Which of 11 crystals that contain selenium has a volume per atom of 19.75 Å³, within 0.40 Å³? The volume per atom is calculated with PET-OMAD-S in UPET 0.3.1, one candidate at a time.

The mean atomic mass of every candidate is already known and is listed below.

| candidate | mean atomic mass (u) |
|---|---|
| TaVSe5 (I4mm) | 90 |
| TlSe (I4/mcm) | 142 |
| Cu4SeS3 (P3m1) | 54 |
| GaInSe2 (I4/mcm) | 86 |
| Hg4SeS3 (P-43m) | 122 |
| CdPb3Te2Se2 (R-3m) | 143 |
| Zn4SeS3 (Amm2) | 55 |
| SrMgSe2 (P4/mmm) | 67 |
| Zn3Cd2Te3Se2 (R3m) | 96 |
| ZnCd3Se4 (Cm) | 90 |
| Zn3PbTeSe2S (Pm) | 90 |

The search is guided by earlier results for crystals that contain selenium, in which a higher mean atomic mass mostly came with a larger volume per atom. Run 1: Cu4SeS3, with a volume per atom of 17.50 Å³. The value is too low. The candidate SrMgSe2 has a higher mean atomic mass, 67 u, and its result is 25.68 Å³. Fitting a straight line to the last two points places the target near a mean atomic mass of 58 u. Zn4SeS3, with 55 u, is nearest among those left and yields 19.97 Å³. The target is met by Zn4SeS3, at 19.97 Å³, after three runs.